In this protocol the pressure is varied until the density of AlNiCu (Imma), calculated with rVV10 in the unnamed code, matches 6.539 g/cm³ within 0.010 g/cm³. Only the settings 0, 1.5, 3, 4.5 and 6 GPa are admissible in the runs, which means that the search proceeds over these values alone.

The search opens with a run at 0 GPa, which gives 6.414 g/cm³.

As the current result is too low and pressure raises the density, the search continues on the side this indicates, with 1.5 GPa. That run gives 6.479 g/cm³.

A straight line through the last two runs reaches the target at about 2.9 GPa. The nearest available setting is 3 GPa, and there the calculation gives 6.543 g/cm³.

The result therefore agrees with the target of 6.539 g/cm³ within the tolerance, and no further runs are needed.

The following table gives every run of the procedure in the sequence in which it was performed.

<table>
<tr><th>pressure (GPa)</th><th>density (g/cm³)</th></tr>
<tr><td>0</td><td>6.414</td></tr>
<tr><td>1.5</td><td>6.479</td></tr>
<tr><td>3</td><td>6.543</td></tr>
</table>